We seek, among 11 crystals of space group R3m that contain arsenic, one whose minimum optical phonon frequency is 39.8 cm⁻¹ within 0.8 cm⁻¹, calculating the minimum optical phonon frequency of one candidate at a time with PET-MAD-S 1.6+D3(BJ) in UPET.

For each candidate, the mean nearest-neighbour distance is already available from earlier calculations:

| candidate | mean nearest-neighbour distance (Å) |
|---|---|
| AlIn6As7 | 2.5847 |
| Al4GaAsP4 | 2.3643 |
| SbAsTe2S | 2.8397 |
| BiAsTeSe2 | 2.8000 |
| Al3GaSbAs3 | 2.4695 |
| Al3Ga2As5 | 2.4433 |
| Ga3In2As4P | 2.4502 |
| Al3GaBiAs3 | 2.4771 |
| AlIn4As5 | 2.5683 |
| Al2Ga2InAs5 | 2.4568 |
| Al3Ga4As7 | 2.4428 |

The choice is guided by earlier results for crystals of space group R3m that contain arsenic, in which those with a larger mean nearest-neighbour distance mostly have a lower minimum optical phonon frequency.

Run 1, AlIn4As5: 32.1 cm⁻¹. Too low. Next candidate, smaller in mean nearest-neighbour distance: Al3Ga2As5 (2.4433 Å), with 48.0 cm⁻¹. Linear estimate from the last two results: mean nearest-neighbour distance about 2.5078 Å. Closest remaining candidate: Al3GaBiAs3, at 2.4771 Å. Result: 39.3 cm⁻¹. The result matches the target 39.8 cm⁻¹, so this is the crystal looked for. The search stops after three runs.